## Adjusting thickness of a film with (100) faces to reach a target surface energy for VWN2 (Imm2)

I want the thickness of a film with (100) faces that brings the surface energy of VWN2 (Imm2) to 3.177 J/m², within 0.010 J/m², and I find it through PBEsol calculations in GPAW 26.7.0. The available settings are 4.2, 5.6, 7 and 8.4 Å. I cannot run the calculation at any other value.

Starting at 7 Å, I get 2.985 J/m².

The value is below the target. With a single run I cannot tell which direction raises it, so I try 4.2 Å next and get 3.179 J/m².

This result is close enough to the target of 3.177 J/m², and I end the search after two runs.